Adjusting thickness of a film with (10-10) faces to reach a target mean nearest-neighbour distance in Ir (hcp)

At which thickness of a film with (10-10) faces does Ir (hcp) have a mean nearest-neighbour distance of 2.6709 Å, to within 0.0010 Å? Calculations with PET-OMat-S in UPET 0.3.1 are used to answer this. The available settings are 7.1, 9.5, 11.9 and 14.3 Å, and runs at settings in between are not possible.

The first run, at 9.5 Å, gives 2.6814 Å. That is too high, and one run does not show which way to go, so a second run follows at 14.3 Å. It gives 2.6928 Å. Since the value moved the wrong way, 7.1 Å is tried next, with a result of 2.6716 Å. That is close enough to 2.6709 Å, and the search stops after three runs.